# Screening germanium-doped crystals that contain arsenic for a crystal with a given substitution energy

Suppose we need a crystal with a substitution energy of 1.15 eV, within 0.02 eV, from a set of 9 germanium-doped crystals that contain arsenic. Calculations with PET-OMAD-S in UPET 0.3.1 are done for one candidate after another. The table below lists the change in volume per atom of each candidate, taken from earlier calculations.

| candidate | crystal structure | defect | change in volume (%) |
|---|---|---|---|
| Ga2SbAs | R3m | Ge-doped, cell of 28 atoms | -0.068 |
| Ga2CuAsSe2 | I-4m2 | Ge-doped, cell of 54 atoms | 0.108 |
| Ga3Sb2As | P3m1 | Ge-doped, +3% biaxial strain in the (0001) plane, cell of 24 atoms | -0.953 |
| Ta4As3P | C2 | Ge-doped, cell of 32 atoms | 0.099 |
| AlGaSbAs | R3m | Ge-doped, cell of 28 atoms | 0.446 |
| B2SbAs | P-4m2 | Ge-doped, cell of 32 atoms | -1.705 |
| GaAs | zinc blende | Ge-doped, cell of 32 atoms | 0.252 |
| Al2SbAs | R3m | Ge-doped, cell of 28 atoms | -1.427 |
| AlInSbAs | R3m | Ge-doped, cell of 28 atoms | 0.867 |

Since earlier results for germanium-doped crystals that contain arsenic show that a larger change in volume per atom mostly goes with a higher substitution energy, this trend serves as a guide in the search. The search opens with Ge-doped Ga2SbAs, whose substitution energy is 0.72 eV. The result is too low. Following the rule of thumb, we pick Ge-doped AlInSbAs, which has a larger change in volume per atom of 0.867 %, and obtain 1.14 eV. This crystal is the one we were looking for, found after two runs.